Task: find the biaxial strain in the (11-20) plane at which the mean nearest-neighbour distance of InAg2Au (P3m1) reaches 2.897 Å, within 0.002 Å. We answer this with PET-OMat-S calculations in UPET 0.3.1. The available settings are -2.4, -1.2, 0, +1.2 and +2.4 %. No other values can be used.

The first run is at +1.2 %. It gives 2.905 Å.

With 0 % we get 2.897 Å. We chose this setting because the last value was too high and stretching a crystal usually moves its atoms apart.

The result is within the tolerance. The search is done.